The target was a density of 2.50 g/cm³, within 0.01 g/cm³, for AlP (zinc blende), to be reached by choosing the pressure. The calculations were done with PBEsol in ABINIT. The settings open to the runs were limited to 0, 1.5, 3 and 6 GPa.

The first calculation was done at 3 GPa and gave 2.43 g/cm³. At this point the result was too low. It is known that pressure raises the density, so the search moved to 6 GPa. This gave 2.50 g/cm³. That value was close enough to 2.50 g/cm³, and the search stopped there, having taken two runs.